## Target minimum direct gap: a search across crystals that contain gallium

This section describes how I searched 11 crystals that contain gallium for a minimum direct gap of 1.9 eV (within 0.1 eV), computing the minimum direct gap for each candidate in turn with PBE in the unnamed code.

The following table lists the mean atomic mass of each candidate, which was known before the search.

```
candidate,structure,mean atomic mass (u)
Ga5InAsP5,P3m1,57.77
AlGaO3,R-3c,28.94
La2ScGaO6,P-6m2,48.85
Zn2Ga2CdO6,R3m,43.51
AlGaIn2P4,P3m1,56.28
Sc8Al2GaInN12,P-1,31.93
GaN,rock salt,41.87
Ga2AsP,P3m1,61.34
ScGa5N6,P3m1,39.80
Al2GaP3,Imm2,36.10
Al3GaIn4S12,R3,49.73
```

Among crystals that contain gallium, a higher mean atomic mass has mostly gone with a smaller minimum direct gap in earlier results, and I chose candidates accordingly.

The minimum direct gap of Zn2Ga2CdO6, the first candidate, is 0.4 eV.

The value is below the target. Moving to a lower mean atomic mass, I calculated AlGaO3, whose mean atomic mass is 28.94 u, and found 2.9 eV.

The last two results, joined by a straight line, point to a mean atomic mass of about 34.77 u. Among those left, Al2GaP3 is closest, at 36.10 u. It yields 1.9 eV.

That is within the tolerance of the target, and I stopped the search at this crystal.